**Finding the strain along [100] under uniaxial stress at which WMoO6 (P4/n) reaches a given band gap**

Aim: find the strain along [100] under uniaxial stress at which WMoO6 (P4/n) has a band gap of 0.61 eV (tolerance 0.02 eV). Method: AM05, run in ABINIT 10.8.3. Geometries: taken from a prior relaxation with PBE. The available settings are -2.25, -1.5, -0.75 and 0 %. No runs are possible between or beyond them.

Began at 0 % and got 0.51 eV. A value below the target at the end of the range leaves only one direction open. The run with −1.5 % comes next and gives 0.73 eV. A straight line through the last two runs reaches the target at about −0.68 %. Nearest available setting is −0.75 %, which gives 0.61 eV. Inside the tolerance, so search finished. Total: three runs.